### A search for density of states near the Fermi level among crystals of space group I4/mcm

The aim is to find, among 12 crystals of space group I4/mcm, one with a density of states near the Fermi level of 0.43 states/eV per atom, give or take 0.04 states/eV per atom. Candidates are calculated one by one with PBE in VASP 6.6.1. The structures used here had been relaxed beforehand with a different method, PBEsol. The table below gives the known mean atomic mass of each candidate.

| candidate | mean atomic mass (u) |
|---|---|
| Co2Ag | 75.2 |
| Ni2B | 42.7 |
| Co2Cu | 60.5 |
| SrRuO3 | 47.3 |
| Zr2Si | 70.2 |
| NiSi2 | 38.3 |
| CuIr2 | 149.3 |
| CuRh2 | 89.8 |
| CuRu2 | 88.6 |
| PdPb2 | 173.6 |
| MnCo2 | 57.6 |
| SrNbO3 | 45.7 |

Earlier results for crystals of space group I4/mcm show that those with a higher mean atomic mass mostly have a higher density of states near the Fermi level, which helps guide the choice. We start with PdPb2. Its density of states near the Fermi level comes out at 0.49 states/eV per atom. That is too high, so a crystal with a lower mean atomic mass is next: CuIr2, whose mean atomic mass is 149.3 u. It gives 1.40 states/eV per atom. Against the rule of thumb, CuIr2 took the result further from the target. Clearly mean atomic mass is not the whole story, and we continue. The next candidate, SrRuO3, has a lower mean atomic mass, namely 47.3 u, since the last result was too high. Its value is 0.46 states/eV per atom. This is the crystal we were looking for, found after three runs.